Finding the pressure that gives Cu2AgSb (F-43m) a chosen lattice parameter a

For Cu2AgSb (F-43m), which pressure gives a lattice parameter a of 6.3582 Å, within 0.0070 Å? We answer this with calculations in GPAW 26.7.0, using PBEsol. Runs are possible at 0, 2, 4 and 6 GPa and at no other settings.

The first run, at 0 GPa, gives 6.3740 Å.

The current value is too high. It is known that pressure usually shortens the lattice parameters, so the appropriate next step is 4 GPa, for which the value is 6.3021 Å.

The results at 0 GPa and 4 GPa bracket the target. The next run is therefore at 2 GPa, between them, and yields 6.3366 Å.

The target of 6.3582 Å lies between the results for 0 GPa and 2 GPa, which are neighbouring settings, yet neither result falls within the tolerance. The closer of the two is 0 GPa, with 6.3740 Å. A straight line between the two results reaches the target at about 0.8 GPa.